For PdPtTe2 (R3m), a lattice parameter a of 3.9699 Å is targeted, with a tolerance of 0.0030 Å. The share of Te replaced by As is varied, and each setting is calculated with rev-vdW-DF2 in CP2K. Only the settings 0, 7.14, 12.5 and 25 % are accessible in the calculations.

A first calculation is made at 12.5 %. It yields 4.0044 Å. The result lies above the target. To find the direction, a second run follows at 25 %, giving 3.9714 Å. This result lies within the tolerance, so the search ends here.